Here I determine the pressure at which Ag4AsF (R-3m) reaches a volume per atom of 15.3 Å³, within 0.1 Å³, by calculation with PBEsol in VASP 6.6.1. For the calculations, I am limited to 0, 2.5, 5 and 10 GPa.

Starting at 0 GPa, I get 16.6 Å³. So far the value is too high. From physics, pressure lowers the volume per atom. I therefore continue with 2.5 GPa, and the result is 16.2 Å³. A straight line through the last two runs reaches the target at about 8.1 GPa. The nearest available setting is 10 GPa, which gives 15.3 Å³. I am now within the tolerance of the target and stop after three runs.

All runs from the steps above are listed below in the order I made them.

```
pressure (GPa)  volume per atom (Å³)
0                               16.6
2.5                             16.2
10                              15.3
```